Which of 12 crystals that contain germanium has a density of 7.77 g/cm³, within 0.30 g/cm³? The density is calculated with PBEsol in VASP, one candidate at a time.

The following table lists the mean atomic mass of each candidate, which is already known.

| candidate | structure | mean atomic mass (u) |
|---|---|---|
| Li2GeTe3 | Imm2 | 78.22 |
| WSiGe | Cm | 94.85 |
| TaWSi2Ge2 | Cm | 94.37 |
| Ti2TaNi2PdGe3 | Amm2 | 79.82 |
| NiIrSiGe | Pm | 87.91 |
| Si3Ge2SnN8 | C2/m | 32.88 |
| MgSiGe | R3m | 41.67 |
| Ge2SeS3 | R-3m | 53.40 |
| Ge3Sn5Pb4 | P3m1 | 136.69 |
| MgGeO3 | R-3c | 28.99 |
| Si3GeC2 | Imm2 | 30.15 |
| CrCd2Ge2 | Imm2 | 84.42 |

Earlier results for crystals that contain germanium show that those with a higher mean atomic mass mostly have a higher density. This guides the choice of candidates.

Starting with CrCd2Ge2, the result is 6.73 g/cm³. The result falls short of the target, so the search turns to a higher mean atomic mass. With WSiGe, whose mean atomic mass is 94.85 u, the value is 11.13 g/cm³. By a linear estimate from the last two results, the target corresponds to a mean atomic mass of about 86.89 u. The nearest remaining candidate is NiIrSiGe, at 87.91 u. It gives 10.69 g/cm³. Status: no match. Wanted mean atomic mass: between 84.42 u and 87.91 u, as inferred from the results so far and the search rule. Untried candidates in that range: none. Closest result: CrCd2Ge2, 6.73 g/cm³.